**Finding the strain along [100] under uniaxial stress at which Cd2Pb8Te5S5 (Cm) reaches a target band gap**

Question: at which strain along [100] under uniaxial stress does the band gap of Cd2Pb8Te5S5 (Cm) reach 0.787 eV, within 0.008 eV? Calculations with PBE in VASP answer it. Runs are possible only at -2, -1, 0, +1 and +2 %.

We start at 0 % and get 0.825 eV. That is too high. One run does not show which way to go, so a second run follows at +2 %. It gives 0.898 eV. By a straight line through the two latest runs, the target falls at about -1.0 %. The closest setting, -1 %, yields 0.784 eV. That is within the tolerance. The search ends after three runs.